Among 12 crystals with the Heusler structure, we search for one with a maximum zone-centre phonon frequency without LO shift of 249.4 cm⁻¹, within 7.0 cm⁻¹. Candidates are calculated one at a time with PBEsol in the unnamed code. Earlier calculations give the volume per atom of each candidate, listed below.

```
candidate	volume per atom (Å³)
PaInRu2	18.0
TaCu2W	14.0
Ac2ZnPb	31.7
LiIn2Sn	24.1
ZnNi2Ge	11.7
Ac2ZnSn	30.8
Ni2AgSi	12.2
AlNi2Mo	12.5
VFeRu2	12.9
Ac2ZnGe	28.2
MnCo2Ge	11.3
CoRu2Sn	14.3
```

Among crystals with the Heusler structure, a larger volume per atom has mostly gone with a lower maximum zone-centre phonon frequency without LO shift in earlier results. The search uses this as a guide. First, TaCu2W is calculated: 176.5 cm⁻¹. The result is too low. Next is MnCo2Ge, whose volume per atom is smaller (11.3 Å³), giving 277.0 cm⁻¹. A linear estimate from the last two results gives a volume per atom of about 12.0 Å³. The closest remaining candidate, Ni2AgSi at 12.2 Å³, yields 248.4 cm⁻¹. The result is within tolerance, and the search ends with this crystal after three runs.